**Search for a target longitudinal speed of sound among crystals of space group P4/mmm that contain nitrogen**

Question: which of the 14 crystals of space group P4/mmm that contain nitrogen has a longitudinal speed of sound of 5.7 km/s, within 0.1 km/s? I calculate the longitudinal speed of sound with PET-OMat-S in UPET, one candidate at a time. From earlier calculations I already have the volume per atom of each candidate:

| candidate | volume per atom (Å³) |
|---|---|
| LaHfN2 | 15.0 |
| SrMnNO2 | 12.2 |
| HfTiV2C2N2 | 10.2 |
| TaCrN2 | 9.9 |
| ZrGeN2 | 12.2 |
| Sc3InN4 | 11.9 |
| TiNb2N3 | 10.6 |
| LaInN2 | 16.3 |
| Y2PN | 19.1 |
| Lu5Y2GaN8 | 13.4 |
| Zr2HfTiN4 | 11.5 |
| ZrCrN2 | 10.9 |
| HfCrN2 | 10.6 |
| TiCrN2 | 9.2 |

Among crystals of space group P4/mmm that contain nitrogen, a larger volume per atom has mostly gone with a lower longitudinal speed of sound in earlier results, so I let the volume per atom guide my choice.

For Sc3InN4, the first candidate, the longitudinal speed of sound is 8.1 km/s. Above target, so I go to LaInN2, with a larger volume per atom of 16.3 Å³, and get 5.2 km/s. Linear estimate: a volume per atom of about 15.5 Å³. Among the remaining crystals LaHfN2 comes closest at 15.0 Å³. It gives 5.7 km/s. LaHfN2 meets the target with 5.7 km/s, after three runs.